The question was which of 12 films with (001) faces that contain tin comes to a surface energy of 0.406 J/m², within 0.050 J/m². I calculated the surface energy one candidate at a time with MACE-MPA-0 in MACE. From earlier calculations, the mean nearest-neighbour distance of each candidate is already known, as the table below shows.

```
candidate,crystal structure,film,mean nearest-neighbour distance (Å)
Ni3CuSn2(001),Immm,6.4 Å,2.576
CuAuSn2(001),Pnnm,8.7 Å,2.696
SnSiO4(001),P2_1,9.4 Å,1.699
Cd2Ni3Sn2(001),C2/m,9.8 Å,2.572
Sn(001),Cmce,6.5 Å,3.087
MgSn2O5(001),Cmcm,10.2 Å,2.003
AuSn4(001),Ccce,12.9 Å,2.842
SrSnP(001),P4/nmm,8.9 Å,2.682
Ge2SnO6(001),C2/c,5.3 Å,1.797
HfSnO4(001),P2/c,5.3 Å,2.056
ZnSn2O5(001),Cmcm,5.2 Å,1.993
Ni2AuSn(001),Cmcm,8.6 Å,2.624
```

Earlier results for films with (001) faces that contain tin show that those with a larger mean nearest-neighbour distance mostly have a lower surface energy, and I used this to guide the choice.

For SrSnP(001), the first one I calculated, the result was 0.722 J/m². To bring the value down, the next candidate needed a larger mean nearest-neighbour distance, so I took Sn(001) (3.087 Å), which gave 0.283 J/m². A linear estimate from the last two results gives a mean nearest-neighbour distance of roughly 2.974 Å, so I took AuSn4(001), the nearest of those left at 2.842 Å, and got 0.391 J/m². That makes this crystal the one being looked for, and the search stops here.